Target density of NbP (WC type): determination of the biaxial strain in the (10-10) plane

At which biaxial strain in the (10-10) plane does the density of NbP (WC type) reach 6.611 g/cm³, within 0.008 g/cm³? Calculations with PBEsol in VASP answer this. The choice of setting is restricted to -2.25, -1.5, -0.75 and 0 %.

The search begins at -2.25 %, giving 6.759 g/cm³. So far the value is too high, and stretching a crystal usually lowers its density. This points to -0.75 %, which gives 6.660 g/cm³. A straight line through the last two runs reaches the target at about -0.01 %. The nearest available setting, 0 %, gives 6.608 g/cm³. The result is within the tolerance, so the search stops here, after three runs.

The runs are given below in the sequence in which they were performed.

<table>
<tr><th>strain (%)</th><th>density (g/cm³)</th></tr>
<tr><td>-2.25</td><td>6.759</td></tr>
<tr><td>-0.75</td><td>6.660</td></tr>
<tr><td>0</td><td>6.608</td></tr>
</table>